## A crystal with a set longitudinal speed of sound, sought among crystals that contain arsenic

Which of 13 crystals that contain arsenic has a longitudinal speed of sound of 1.64 km/s, within 0.20 km/s? Candidates are calculated one after another with PET-OMAD-S, run in UPET. Known volume per atom of the candidates, from previous calculations:

```json
[
  {"candidate": "K2As4S7 (C2/c)", "volume per atom (Å³)": 24.388},
  {"candidate": "Au3As (Cu3Au type)", "volume per atom (Å³)": 17.406},
  {"candidate": "Al8AsP7 (R3m)", "volume per atom (Å³)": 20.749},
  {"candidate": "Zr4AsN3 (Pm-3m)", "volume per atom (Å³)": 14.039},
  {"candidate": "K4Ag2AsP (C2/m)", "volume per atom (Å³)": 28.077},
  {"candidate": "BaMg2As2 (P-3m1)", "volume per atom (Å³)": 26.501},
  {"candidate": "In3AsPN (P3m1)", "volume per atom (Å³)": 22.751},
  {"candidate": "Zn2SnPbSb2As2 (P1)", "volume per atom (Å³)": 28.538},
  {"candidate": "Al3In3As5P (P3m1)", "volume per atom (Å³)": 25.019},
  {"candidate": "As2Se5 (Fdd2)", "volume per atom (Å³)": 28.981},
  {"candidate": "Si3As4 (P-43m)", "volume per atom (Å³)": 21.128},
  {"candidate": "AlGa6As5N2 (Cm)", "volume per atom (Å³)": 18.754},
  {"candidate": "Ga2In2AsN3 (R3m)", "volume per atom (Å³)": 15.990}
]
```

Among crystals that contain arsenic, a larger volume per atom has mostly gone with a lower longitudinal speed of sound in earlier results. The choice is guided by this.

The first candidate is Zn2SnPbSb2As2, with a longitudinal speed of sound of 3.44 km/s.

Above target, so the next candidate has a larger volume per atom: As2Se5 at 28.981 Å³, giving 1.78 km/s.

This crystal matches the target, so the search is stopped. Total: two runs.